### Searching films that contain silicon for a chosen ionisation energy

There are 11 films that contain silicon to choose from, and the one wanted has an ionisation energy of 4.703 eV, to within 0.200 eV. Its ionisation energy is found by calculations with HSEsol in VASP, done for one candidate after another. For the relaxation of the crystal structures, PBEsol was used, a different method from the one behind these values.

Earlier calculations give the band gap for every candidate, as shown in the following table.

| candidate | crystal structure | film | band gap (eV) |
|---|---|---|---|
| Si3PbC4(11-20) | P3m1 | 8.1 Å | 0.792 |
| SiGeN2O(010) | Cm | 4.5 Å | 2.011 |
| Si5Ge(100) | Imm2 | 7.8 Å, H-capped | 1.840 |
| SiO2(0001) | P3_221 | 9.1 Å | 5.308 |
| Si5Sn(11-20) | P3m1 | 5.9 Å, H-capped | 2.071 |
| TiSiO4(100) | Cmmm | 12.5 Å | 2.738 |
| Si2Sn(100) | I4_1/amd | 6.1 Å, H-capped | 1.522 |
| SiGeSn2(11-20) | R3m | 6.4 Å, H-capped | 1.785 |
| Si3GeSn2(100) | I-4m2 | 8.3 Å, H-capped | 1.489 |
| MgSiO3(100) | – | 12 Å, O at the surface | 6.330 |
| TiSiC2(11-20) | P3m1 | 6.5 Å | 1.651 |

For films that contain silicon, previous calculations suggest that a larger band gap usually goes together with a higher ionisation energy. The search made use of this trend.

For the first candidate, Si2Sn(100), the calculated ionisation energy is 4.915 eV.

This is too high, so the next candidate has a smaller band gap: Si3GeSn2(100), with 1.489 eV. It gives 4.913 eV.

The value is too high. The next choice is therefore Si3PbC4(11-20), which has a smaller band gap of 0.792 eV, and its result is 4.716 eV.

This matches the target of 4.703 eV within the tolerance, so the search among the crystals ends here.